The task is to bring the volume per atom of NbCoRuMo (Pmmm) to 13.859 Å³, within 0.010 Å³, by changing the biaxial strain in the (100) plane. Each run is a PBEsol calculation in VASP. We can only run the calculation at -1, -0.5, 0, +0.5 and +1 %. No other settings are available.

We start at 0 %. The result is 13.959 Å³. From physics we know that stretching a crystal usually gives it more volume. The current value is too high, so we move to -0.5 %. The result is 13.908 Å³.

Fit a straight line to the last two points. It predicts the target at about -0.98 %. So we try -1 %, which gives 13.856 Å³. The result lies within the tolerance of the target value. We stop.

Each run is shown below, in the order in which it was made.

| strain (%) | volume per atom (Å³) |
|---|---|
| 0 | 13.959 |
| -0.5 | 13.908 |
| -1 | 13.856 |